Which of 13 crystals that contain magnesium has a maximum zone-centre phonon frequency without LO shift of 976.7 cm⁻¹, within 20.0 cm⁻¹? The maximum zone-centre phonon frequency without LO shift is calculated for one candidate at a time. The calculations use PBEsol in VASP.

The volume per atom of every candidate is known from earlier calculations. Here they are.

```json
[
  {"candidate": "DyMg", "structure": "CsCl type", "volume per atom (Å³)": 26.810},
  {"candidate": "MgCd3O4", "structure": "Pmmm", "volume per atom (Å³)": 12.252},
  {"candidate": "MgGeBiN", "structure": "P3m1", "volume per atom (Å³)": 21.417},
  {"candidate": "Mg3Zn2CdO6", "structure": "P31m", "volume per atom (Å³)": 12.520},
  {"candidate": "MgGeCS", "structure": "Pmm2", "volume per atom (Å³)": 16.653},
  {"candidate": "MgZnO2", "structure": "I-42d", "volume per atom (Å³)": 11.852},
  {"candidate": "MgGaInTe4", "structure": "I-4", "volume per atom (Å³)": 32.670},
  {"candidate": "MgTe", "structure": "wurtzite", "volume per atom (Å³)": 33.408},
  {"candidate": "Mg4CdHgAs4", "structure": "Pm", "volume per atom (Å³)": 21.425},
  {"candidate": "MgAl3B8", "structure": "Pmmm", "volume per atom (Å³)": 8.597},
  {"candidate": "CsMg4AsN2", "structure": "P4/mmm", "volume per atom (Å³)": 19.892},
  {"candidate": "Mg2SiGeO6", "structure": "C2/m", "volume per atom (Å³)": 8.668},
  {"candidate": "MgZnAg2", "structure": "Heusler", "volume per atom (Å³)": 16.197}
]
```

Earlier results for crystals that contain magnesium show a trend. Those with a larger volume per atom mostly have a lower maximum zone-centre phonon frequency without LO shift. This guides the choice.

First comes MgGeCS. Its result is 701.6 cm⁻¹. The value falls short. So the search moves to a smaller volume per atom. Next is MgAl3B8, with 8.597 Å³. It yields 963.9 cm⁻¹. The search ends here. This crystal is the one sought.